## Adjusting pressure to bring ZnHgSeS (P3m1) to a target volume per atom

For ZnHgSeS (P3m1) I look for the pressure that brings the volume per atom to 23.38 Å³, give or take 0.03 Å³, using PET-OMAD-S in UPET. I can only run the calculations at 0, 0.5, 1 and 1.5 GPa.

The first setting I try is 0 GPa. Result: 23.75 Å³. The last result is too high, and pressure lowers the volume per atom. I therefore chose 1 GPa as the next setting. Result: 23.37 Å³. Close enough to 23.38 Å³. I stop the search after two runs. From interpolation between the runs, 23.38 Å³ itself would fall at about 0.974 GPa.